Looking among crystals that contain scandium for one with the wanted effective hole mass

Using mBJ in VASP, the effective hole mass of 11 crystals that contain scandium is calculated one at a time until one comes to 0.454 mₑ, within 0.040 mₑ. Before these calculations, the structures had been relaxed with r2SCAN.

From earlier calculations, the minimum direct gap of each candidate is already known. Here they are:

\begin{tabular}{lr}
\hline
candidate & minimum direct gap (eV) \\
\hline
Sc3Al2GaN6 (Pmm2) & 1.91 \\
Sc2H2C (I-4m2) & 1.99 \\
ScAu2BiO4 (P-3m1) & 2.42 \\
Sc2AlGaSe6 (Cm) & 1.06 \\
LaSc3O6 (Imm2) & 4.40 \\
La2ScAlO6 (P-6m2) & 4.57 \\
YScAl2N4 (P4mm) & 1.11 \\
LaScCdO4 (I4mm) & 2.25 \\
ScIn3N4 (Pm) & 1.73 \\
Sc2AlIn2N5 (C2/m) & 2.47 \\
LaScZnO4 (I4mm) & 1.75 \\
\hline
\end{tabular}

Among crystals that contain scandium, a larger minimum direct gap has mostly gone with a larger effective hole mass in earlier results. That helped decide which candidate to try. The first calculation, for ScIn3N4, gave 0.559 mₑ. The result lies above the target. The next candidate was YScAl2N4, with a smaller minimum direct gap of 1.11 eV, and it gave 0.442 mₑ. That matches the target of 0.454 mₑ within the tolerance, so this is the crystal I was looking for. It took two runs to find it.